Which of 9 crystals of space group P3m1 has an elastic constant C44 of 35.79 GPa, within 6.00 GPa? The elastic constant C44 is calculated for one candidate at a time with PET-OMat-S in UPET.

The mean nearest-neighbour distance of each candidate is known from previous calculations:

```
candidate    mean nearest-neighbour distance (Å)
ZrHfCrN3                                  2.1749
CrWPN                                     2.2046
ZrWN                                      2.1820
CoCuSe2                                   2.3274
AlGaIn2P4                                 2.4495
SrAlCdSi2                                 2.7309
Al3Ga2InSb6                               2.7147
In7Ni4Cu3                                 2.7073
GaB2Sb2As                                 2.2708
```

Earlier results for crystals of space group P3m1 show that those with a larger mean nearest-neighbour distance mostly have a lower elastic constant C44. This guides the choice.

The search starts with In7Ni4Cu3, which gives 7.63 GPa. The result falls short of the target. Next is a crystal with a smaller mean nearest-neighbour distance, AlGaIn2P4 (2.4495 Å), which gives 32.41 GPa. It matches the target of 35.79 GPa. Search complete after two runs.